Finding the strain along [001] under uniaxial stress that gives Al4Co2RhRu (Pmm2) the volume per atom we want

The question here is at which strain along [001] under uniaxial stress the volume per atom of Al4Co2RhRu (Pmm2) reaches 12.306 Å³, within 0.007 Å³. We'll answer it with PBEsol calculations in VASP. Keep in mind that the choices are 0, +0.5, +1 and +1.5 %. We can't do a run at any other setting.

First try: +1.5 %, which gives 12.358 Å³. So far the result is too high. The physics helps here: stretching a crystal usually gives it more volume. Following that, we pick +1 %, which comes out at 12.324 Å³.

The last step went the right way but not far enough, so we go further, to 0 %. That gives 12.258 Å³. From a straight line through the last two runs, the target should be around +0.73 %. We run at +0.5 %, the nearest available setting, and get 12.290 Å³. Neither +0.5 % nor +1 % gets within the tolerance of the target, even though 12.306 Å³ falls between their results and there is no setting in between. Of the two, +0.5 % comes closest, at 12.290 Å³. Drawing a line between them, we'd expect to reach the target near +0.74 %.

The table below lists every run described so far, in the order it was made.

| strain (%) | volume per atom (Å³) |
|---|---|
| 1.5 | 12.358 |
| 1 | 12.324 |
| 0 | 12.258 |
| 0.5 | 12.290 |